Which of 13 crystals of space group P4/nmm has a maximum zone-centre phonon frequency without LO shift of 608.26 cm⁻¹, within 20.00 cm⁻¹? To find out, we run PBEsol calculations in VASP 6.6.1, one candidate per run.

Earlier calculations have the mean nearest-neighbour distance for all the candidates, listed below.

```
candidate,mean nearest-neighbour distance (Å)
TiAu,2.701
BaAgSeF,2.675
NaPbSb,3.161
NaMgP,2.690
NaSnSb,3.060
MoSiGe,2.597
SrCaF4,2.412
LaMgBN,1.956
LiBeP,2.331
SrAlP,2.506
SnSO,2.383
TaNi,2.563
RbMgSb,3.178
```

So for crystals of space group P4/nmm, earlier results say the mean nearest-neighbour distance and the maximum zone-centre phonon frequency without LO shift mostly move in opposite directions. A larger mean nearest-neighbour distance tends to mean a lower maximum zone-centre phonon frequency without LO shift, and we pick on that basis.

Our first calculation is for NaMgP, which comes to 359.14 cm⁻¹.

The result lies below the target. The next candidate therefore has a smaller mean nearest-neighbour distance, namely SnSO at 2.383 Å, and gives 598.65 cm⁻¹.

So this is the crystal we were looking for.